The target is a volume per atom of 14.75 Å³ for Pt3Rh (Cu3Au type), within 0.02 Å³. The setting to vary is the biaxial strain in the (001) plane. Each run uses r2SCAN in the unnamed code. The search is limited to the settings -1.2, 0, +1.2 and +2.4 %.

A run at 0 % comes first. It returns 14.90 Å³. The value so far is too high. We know that stretching a crystal usually gives it more volume. The next setting is therefore -1.2 %. It gives 14.76 Å³. This is within tolerance. The answer is -1.2 %, where the value is 14.76 Å³. The search used two runs.